Among 9 crystals that contain indium, we search for one whose density of states near the Fermi level is 0.04 states/eV per atom within 0.01 states/eV per atom. The candidates are calculated one by one with AM05, using VASP. Structural relaxation was done beforehand with r2SCAN. We start from the known mean atomic mass of each candidate, listed here.

\begin{tabular}{lrr}
\hline
candidate & structure & mean atomic mass (u) \\
\hline
In2CuAu2Sb & R3m & 134.8 \\
GaIn3Sb2P2 & R3m & 90.0 \\
In3Ni2 & P-3m1 & 92.4 \\
Hf2InC & P6\_3/mmc & 121.0 \\
In2Au2SnSb & R3m & 144.0 \\
Hf3InN4 & Pm-3m & 88.3 \\
Ga2InBi2Sb & P3m1 & 132.3 \\
GaIn4Bi2P3 & Imm2 & 104.0 \\
In2Au2PdSb & R3m & 142.0 \\
\hline
\end{tabular}

To choose among the candidates, we relied on a trend seen in earlier results for crystals that contain indium: a higher mean atomic mass mostly comes with a higher density of states near the Fermi level.

We start with In2CuAu2Sb, which gives 0.37 states/eV per atom.

Since the value is too high, the next choice is GaIn3Sb2P2, with a lower mean atomic mass of 90.0 u. Its result is 0.04 states/eV per atom.

This is the crystal we were looking for, so the search ends here.